The task is to find, among 9 point defects in crystals that contain aluminium, a crystal whose substitution energy lies within 0.09 eV of 0.74 eV. Candidates are calculated one after the other with PBEsol in VASP.

For each candidate, the distance to the site's neighbours is already known from earlier calculations and is given below.

```
candidate    crystal structure                      defect  mean distance to neighbours (Å)
Al5GaSb2As4                 Cm  Zn-doped, cell of 24 atoms                            2.465
ScAl3C3               P6_3/mmc  Sn-doped, cell of 42 atoms                            2.172
Al4CuRu                   R-3m  Cd-doped, cell of 24 atoms                            2.607
Sc2AlGaO6                   R3  Sn-doped, cell of 40 atoms                            2.183
AlCoCu2                   P4mm  Mn-doped, cell of 32 atoms                            2.631
AlInP2                   P-4m2  Sn-doped, cell of 32 atoms                            2.592
Zr4Al2CS                 P-3m1   B-doped, cell of 32 atoms                            2.355
Cr2AlC                P6_3/mmc  Zn-doped, cell of 32 atoms                            2.728
La3Al11                   Immm   Y-doped, cell of 28 atoms                            3.307
```

Since earlier results for point defects in crystals that contain aluminium show that those with a larger distance to the site's neighbours mostly have a lower substitution energy, the distance to the site's neighbours of each candidate offered a guide to where its substitution energy would lie.

The search starts with Sn-doped Sc2AlGaO6, which gives a substitution energy of 5.87 eV. This is too high, so a crystal with a larger distance to the site's neighbours is next: Y-doped La3Al11, whose distance to the site's neighbours is 3.307 Å. It gives 0.21 eV. The result is too low. Turning to a smaller distance to the site's neighbours, the next candidate is Mn-doped AlCoCu2 (2.631 Å), which gives 0.06 eV. The result for Mn-doped AlCoCu2 moved away from the target, against the rule of thumb, so the distance to the site's neighbours is not all that counts. The search continues. With the value too low, a candidate with a smaller distance to the site's neighbours follows. Zn-doped Al5GaSb2As4, whose distance to the site's neighbours is 2.465 Å, gives 0.80 eV. The crystal therefore meets the condition, and no further candidates need to be checked.